The aim was to identify which of 16 crystals of space group Im-3 had a formation energy of -0.28 eV/atom within 0.06 eV/atom. Candidates were calculated one after the other with PBE in VASP 6.6.1. The previously known mean atomic mass of the candidates is tabulated below.

| candidate | mean atomic mass (u) |
|---|---|
| Y12Ni6Pb | 85.59 |
| ErFe4Sn12 | 106.77 |
| NbAl12 | 32.05 |
| PrFe4As12 | 74.31 |
| LiHo12Mn6 | 121.88 |
| PrFe4P12 | 43.29 |
| CaCu3Sn4O12 | 44.88 |
| CaTi4Cu3O12 | 30.71 |
| LaCo4Si12 | 41.86 |
| Ni4SnBi12 | 168.31 |
| LaFe4Sb12 | 107.26 |
| La12InCo6 | 112.39 |
| LaFe4P12 | 43.18 |
| CaOs4Sb12 | 133.07 |
| BaFe4Sb12 | 107.17 |
| Y12InCo6 | 80.80 |

Candidates were chosen according to earlier findings for crystals of space group Im-3, in which a higher mean atomic mass mostly accompanied a higher formation energy.

The search started with ErFe4Sn12 and obtained 0.08 eV/atom. To lower the result, we selected Y12InCo6, whose mean atomic mass of 80.80 u was lower, and obtained -0.25 eV/atom. The search among crystals ended here, as this candidate matched the target within the tolerance.